### Finding the pressure that gives La4S3O3 (P2/m) a target lattice parameter a

Target: a lattice parameter a of 6.610 Å for La4S3O3 (P2/m), within 0.020 Å. The pressure is varied in PBEsol runs with VASP. We can run at 0, 1.5, 3, 4.5 and 6 GPa only.

The search starts at 0 GPa, which gives 6.711 Å.

The value so far is too high. Since pressure usually shortens the lattice parameters, the next run uses 1.5 GPa, which gives 6.614 Å.

The result is within tolerance, which ends the search after two runs.